For SiO2 (P3_221), I searched for the biaxial strain in the (10-10) plane that gives a band gap of 5.55 eV within 0.01 eV, using PBE in GPAW 26.7.0. The setting can only take the values -1.2, 0, +1.2 and +2.4 %.

First run, at +2.4 %: 5.45 eV.

Result of the first run is too low, and it was taken at the outermost setting. The search therefore continues on the only side left, with 0 %, giving 5.61 eV.

From a linear estimate the target lies at about +0.9 %, so next is +1.2 %, the closest available. It gives 5.54 eV.

The target was 5.55 eV, and this result is within the tolerance, which ends the search.